Which thickness of a film with (010) faces gives Ta2NbCN2 (Amm2) a density of states near the Fermi level of 0.48 states/eV per atom, within 0.03 states/eV per atom? We find out by calculation with PBE in VASP. Runs are available only at 4.6, 9.2, 13.8 and 18.5 Å.

The first run, at 4.6 Å, gives 1.01 states/eV per atom. The first run used an extreme setting. Its value is too high. Only settings on one side remain. The next run uses 13.8 Å. It gives 0.40 states/eV per atom. Between 4.6 Å and 13.8 Å the value crosses the target. So we choose 9.2 Å next, which gives 0.49 states/eV per atom. The result is close enough to 0.48 states/eV per atom. The search is complete after three runs.